We determine the uniaxial strain along z at which ZnSiP2 (chalcopyrite) has a shortest interatomic distance of 2.249 Å. The tolerance is 0.001 Å. Calculations use PBEsol as implemented in the unnamed code. Calculations are available only at -3, -2.25, -1.5, -0.75 and 0 %.

At 0 %, the first calculation yields 2.255 Å. The current result is too high. It is known that stretching a crystal usually moves its atoms apart. This points to -0.75 %, which yields 2.249 Å. The target, 2.249 Å, is thus met within the tolerance. In total the search took two runs.